### Strain normal to the plane of HgTe (wurtzite) as a function of biaxial strain in the (11-20) plane

Calculations with PBEsol in CP2K are used to find the biaxial strain in the (11-20) plane at which the strain normal to the plane of HgTe (wurtzite) comes to −0.9 %, allowing a deviation of 0.2 %. It should be understood that results can be obtained solely at -1.5, -0.75, +0.75 and +1.5 %.

A first calculation at −0.75 % yields 0.8 %. At this stage the result is too high. It is known that a crystal that is stretched in a plane usually gets thinner across it, and the search therefore moves to +1.5 %, where the value is −1.5 %. On a linear estimate from the preceding two runs, the target should be met near +0.91 %. The next run is at +0.75 %, the nearest setting available, and gives −0.8 %. This value lies within the tolerance, so no further runs are needed.